Among 11 crystals of 5 elements, one with an effective electron mass of 0.51 mₑ, within 0.02 mₑ, is sought. The effective electron mass is obtained with r2SCAN in the unnamed plane-wave code, one candidate per run. Geometries come from a prior relaxation with PBEsol.

For each candidate, the band gap from earlier calculations is given below.

| candidate | structure | band gap (eV) |
|---|---|---|
| Zn4AsPH2O10 | P1 | 3.4 |
| YSc2GaSiO8 | Cm | 3.9 |
| Mg4Si2GeSnN8 | P1 | 3.2 |
| Ba3SrZr2Hf2O12 | I4mm | 3.9 |
| Li4Cd2GeSnS8 | Pm | 2.6 |
| Li4Mg2SiGeO8 | Pm | 5.0 |
| Zn2CdHgTe2Se2 | Pc | 0.7 |
| Li4Zn2SiGeO8 | Pm | 4.2 |
| Sc2AlGaSiO8 | Cm | 4.2 |
| Sc2GaInSiO8 | Cm | 3.6 |
| Li4Hg2SiGeO8 | Pm | 1.8 |

To steer the search, the trend from earlier results for crystals of 5 elements is used. Where the band gap is larger, the effective electron mass is mostly larger as well.

For the first candidate, Zn4AsPH2O10, the effective electron mass comes out as 0.40 mₑ. The result is too low, so the next candidate has a larger band gap: YSc2GaSiO8, at 3.9 eV. It gives 0.71 mₑ. Joining the two most recent results by a straight line indicates a band gap of about 3.6 eV. Among those left, Sc2GaInSiO8 (3.6 eV) lies nearest and gives 0.50 mₑ. The value falls inside the tolerance. This is the crystal the search was for.